Determination of the pressure that gives W4Te3S5 (Pm) a prescribed lattice parameter a

For W4Te3S5 (Pm), the pressure is sought at which the lattice parameter a equals 5.576 Å, within 0.004 Å. Calculations with SevenNet-0+D3(BJ), carried out in SevenNet 0.13.0, provide the answer. Calculations can be performed only at the following settings: 0, 1, 2, 3 and 4 GPa.

Starting at 0 GPa, one obtains 5.628 Å. At this stage the result is too high. It is known that pressure usually shortens the lattice parameters, and the search therefore moves to 2 GPa, where the value is 5.588 Å.

A straight line through the last two runs reaches the target at about 2.6 GPa. The nearest available setting is 3 GPa, which gives 5.568 Å. The target of 5.576 Å lies between the results for the neighbouring settings 2 GPa and 3 GPa, but neither result is within the tolerance. The closer of the two is 3 GPa, with 5.568 Å. A straight line between the two results reaches the target at about 2.6 GPa.